Value of strain along [010] under uniaxial stress giving a required volume per atom for Si2GeSnO8 (Pmmm)

For Si2GeSnO8 (Pmmm), the strain along [010] under uniaxial stress is varied until the volume per atom is 9.556 Å³ within 0.010 Å³. All runs use PBEsol in VASP. The settings open to calculation are 0, +0.8, +1.6 and +2.4 %, and no others.

The first run, at 0 %, gives 9.390 Å³. The current value is too low. It is known that stretching a crystal usually gives it more volume. The next setting is therefore +1.6 %, giving 9.517 Å³. By a straight line through the last two runs, the target lies near +2.09 %. At +2.4 %, the nearest available setting, the result is 9.582 Å³. Between the neighbouring settings +1.6 % and +2.4 % the result passes 9.556 Å³ without either coming within the tolerance. The nearest result is 9.582 Å³, for +2.4 %. A straight line between the two gives the target at about +2.08 %.

All runs described above are listed below in the order in which they were made.

```
strain (%)  volume per atom (Å³)
0                          9.390
1.6                        9.517
2.4                        9.582
```